The search seeks, among 9 crystals that contain oxygen, one with a bulk modulus of 78 GPa to within 5 GPa, calculating each candidate in turn with SevenNet-0 in SevenNet.

For each candidate, the formation energy from earlier calculations is as follows.

| candidate | formation energy (eV/atom) |
|---|---|
| HfSiSn2O8 (P2) | -2.308 |
| SiSnPb2O6 (R-3) | -1.645 |
| Sb2SeO2 (I4/mmm) | -0.888 |
| Sr2RuPbO6 (P4/mmm) | -1.688 |
| Hf3NbO8 (Cmmm) | -3.186 |
| MgCu3O4 (P3m1) | -0.995 |
| KSrTi2O6 (P4/mmm) | -2.743 |
| Y2Si3P4O3 (P-42_1m) | -1.487 |
| Zn2Ga2CdGeO8 (Cm) | -1.526 |

Earlier results for crystals that contain oxygen show that those with a higher formation energy mostly have a lower bulk modulus, which guides the choice of candidates.

Starting with MgCu3O4, the result is 116 GPa. To lower the result, Sb2SeO2, with a higher formation energy of -0.888 eV/atom, is calculated next: 78 GPa. The search ends with Sb2SeO2, whose value of 78 GPa meets the target.